Target: an ionisation energy of 5.687 eV for GaBPN (R3m), within 0.010 eV. Setting to vary: thickness of a film with (11-20) faces. Each value is calculated with HSE06@PBE in GPAW. Before these calculations, the structures had been relaxed with PBE. Only 4.8, 6.4, 8 and 9.6 Å can be used as settings.

Starting at 6.4 Å gives 5.789 eV. Too high. With one point the direction is unclear. A second run at 9.6 Å gives 5.595 eV. The target lies between the results at 6.4 Å and 9.6 Å. So the next run is at 8 Å, between the two. It gives 5.689 eV. Close enough. The search stops after three runs.